Calculations with HSE03 in VASP 6.6.1 are used to answer one question: at which biaxial strain in the (100) plane does KNaMg2As2 (P4mm) reach a band gap of 1.256 eV, within 0.020 eV? These results rest on structures relaxed with PBEsol, which is another method than the one used here. The available settings are limited to -1.5, 0, +1.5 and +3 %. Other settings cannot be computed.

The first run, at 0 %, gives 1.549 eV.
We are above the target so far. To learn which way to go, we calculate at +3 % as well, which gives 1.258 eV.
We are now within the tolerance, and the search is complete.